### Selecting from crystals that contain titanium by maximum zone-centre phonon frequency without LO shift

Here the question is which of 9 crystals that contain titanium reaches a maximum zone-centre phonon frequency without LO shift of 374.5 cm⁻¹, within 20.0 cm⁻¹. The candidates are calculated with PET-OMAD-S in UPET, one at a time.

The following table lists the candidates together with their mean atomic mass, which is already known.

| candidate | mean atomic mass (u) |
|---|---|
| TiC (rock salt) | 30 |
| TiTaAl2 (I4/mmm) | 71 |
| TiHgPd2 (Heusler) | 115 |
| TiMo3 (Cmmm) | 84 |
| K2TiBr2Cl4 (Imm2) | 48 |
| TiSi3C4 (Amm2) | 23 |
| TiTaNb2 (Pmmm) | 104 |
| TiGeSnC (P3m1) | 63 |
| Hf3Ti2TaN6 (C2/m) | 75 |

Among crystals that contain titanium, earlier results show a general pattern: where the mean atomic mass is higher, the maximum zone-centre phonon frequency without LO shift is mostly lower. This helps guide the search.

First we calculate TiSi3C4 and obtain 801.9 cm⁻¹. This is above the target. A higher mean atomic mass should help. TiMo3 has a mean atomic mass of 84 u, and its result is 257.8 cm⁻¹. A straight line through the last two results puts the target at a mean atomic mass of about 71 u. Of the remaining candidates, TiTaAl2 comes nearest, with 71 u, and gives 317.4 cm⁻¹. A linear estimate from the two most recent results suggests a mean atomic mass of roughly 59 u. The closest candidate left is TiGeSnC, at 63 u, which yields 687.3 cm⁻¹. After four runs, it is worth taking stock. The rule behind the search, together with the values computed so far, places the wanted mean atomic mass between 63 u and 71 u. None of the candidates left to try has a value in that interval, so the search stops at this point. Of the crystals computed, TiTaAl2 came closest, at 317.4 cm⁻¹.